Which of 14 crystals that contain antimony has a band gap of 0.50 eV, within 0.06 eV? We calculate the band gap with LDA in GPAW, one candidate at a time. The crystal structures were relaxed beforehand with a different method, PBEsol. The table below gives the known mean atomic mass of each candidate.

| candidate | mean atomic mass (u) |
|---|---|
| K4BeSb2 (R-3m) | 58.42 |
| In2SbAs (P-4m2) | 106.58 |
| Ba2InSbSe5 (Cmc2_1) | 100.68 |
| Ta3SbO10 (P4mm) | 58.90 |
| Ga2SbN (Pm) | 68.80 |
| Li2TaSbO6 (R3) | 41.26 |
| Al5InSb2As4 (Pmm2) | 66.08 |
| GeSb2O6 (P-31m) | 45.79 |
| BaPd2Sb2 (P4/mmm) | 118.74 |
| Au2PbSbP (Amm2) | 150.77 |
| AuPdSn4Sb4 (C222) | 126.53 |
| In6Sb2AsP3 (Cm) | 91.69 |
| NaCaSb (P4/nmm) | 61.61 |
| Al4BSb5 (Imm2) | 72.75 |

To choose, we use what earlier results show for crystals that contain antimony. Those with a higher mean atomic mass mostly have a smaller band gap. First up is Ga2SbN, with a band gap of 0.00 eV. This is too low, so we go to a crystal with a lower mean atomic mass. That is GeSb2O6, with 45.79 u. Its result is 1.46 eV. Draw a straight line through the last two results. It reaches the target near a mean atomic mass of 60.92 u. The closest remaining candidate is NaCaSb (61.61 u), and it gives 0.91 eV. We are above the target. So we look for a higher mean atomic mass. Al5InSb2As4, at 66.08 u, gives 0.53 eV. This is the crystal we were looking for.